I want to know at which biaxial strain in the (0001) plane the density of ZrTa2C3 (P-3m1) reaches 11.362 g/cm³, within 0.040 g/cm³. I answer this with PBEsol calculations in Quantum ESPRESSO 7.5. The available runs cover 0, +1.2, +2.4 and +3.6 % and nothing in between.

The first run, at 0 %, gives 11.800 g/cm³. At this point the value was too high, and it is known that stretching a crystal usually lowers its density. Following that, I tried +2.4 %, which gave 11.440 g/cm³. Right direction, but not far enough. At +3.6 % the result is 11.258 g/cm³. This search has no successful setting. Between the neighbouring settings +2.4 % and +3.6 % the result passes the target of 11.362 g/cm³, but neither run lands within the tolerance. I record +2.4 %, at 11.440 g/cm³, as the closest. A straight line between the two results crosses the target at about +2.9 %.